Finding a target effective electron mass among crystals that contain fluorine

The task is to find, among 8 crystals that contain fluorine, a crystal with an effective electron mass of 0.46 mₑ, within 0.01 mₑ. We calculate the effective electron mass for one candidate after another, with WC in FLEUR. The crystal structures were not relaxed with the same method. That step had already been done with PBE. The following table gives the minimum direct gap for each candidate, as obtained in earlier calculations.

| candidate | minimum direct gap (eV) |
|---|---|
| CsRbCd2F6 (Fm-3m) | 3.1 |
| Cs2NaBiF6 (Fm-3m) | 5.1 |
| BaSrF4 (R-3m) | 6.6 |
| LiYF4 (R-3m) | 6.8 |
| Cs2NaYF6 (Fm-3m) | 6.8 |
| PbClF (P4/nmm) | 3.3 |
| KYF4 (R-3m) | 7.2 |
| MgZnF4 (Cmmm) | 4.8 |

For crystals that contain fluorine, earlier results suggest a simple trend: the minimum direct gap and the effective electron mass tend to rise together, so a larger minimum direct gap mostly means a larger effective electron mass. We let this trend guide the search. For KYF4, the first crystal we calculate, the effective electron mass is 0.56 mₑ. We are above the target, and a crystal with a smaller minimum direct gap comes next: Cs2NaYF6, at 6.8 eV. Its result is 0.46 mₑ. Since this falls within the tolerance, this crystal is the answer, found after two runs.